**Tuning the strain normal to the plane of Zr2TiSiO8 (I-4m2) by biaxial strain in the (001) plane**

To establish the biaxial strain in the (001) plane that gives Zr2TiSiO8 (I-4m2) a strain normal to the plane of -1.184 %, within 0.100 %, a series of MACE-MPA-0 calculations is run in MACE. Calculations are available only at -2, -1, +1 and +2 %.

The first run, at -1 %, gives 0.673 %. Because a crystal that is stretched in a plane usually gets thinner across it, a value that is too high points to +1 % as the next setting. This run gives -0.622 %. The last two results, joined by a straight line, point to about +1.9 %. The nearest available setting is used, at +2 %, and gives -1.201 %. With this result inside the tolerance, the search is complete after three runs.